## Search among crystals that contain boron for a specified minimum direct gap

The aim was to find which of 9 crystals that contain boron has a minimum direct gap of 8.2 eV to within 0.1 eV. Candidates were calculated one after another with GPAW at the LDA level. The atomic positions and cell parameters had been optimized with rev-vdW-DF2 before these calculations were performed.

The candidates are listed below together with their known mean atomic mass.

| candidate | structure | mean atomic mass (u) |
|---|---|---|
| AlBN2 | P-62m | 16 |
| AlB3As2N2 | Pmm2 | 30 |
| B2PN | C2/m | 17 |
| AlB5As6 | Pm | 44 |
| GaB3P2N2 | Cm | 24 |
| BN | wurtzite | 12 |
| AlB2P3 | Cmcm | 24 |
| AlInBN3 | Cmcm | 32 |
| BAs | P3m1 | 43 |

The choice of the next candidate was based on earlier results for crystals that contain boron, according to which a higher mean atomic mass is mostly accompanied by a smaller minimum direct gap.

Initially, AlB3As2N2 was calculated, and its minimum direct gap was found to be 1.0 eV. The result lay below the target. Accordingly, a candidate with a lower mean atomic mass was selected, namely BN (12 u), which gave 8.2 eV. With this value, the crystal sought was found, and no further candidates were examined.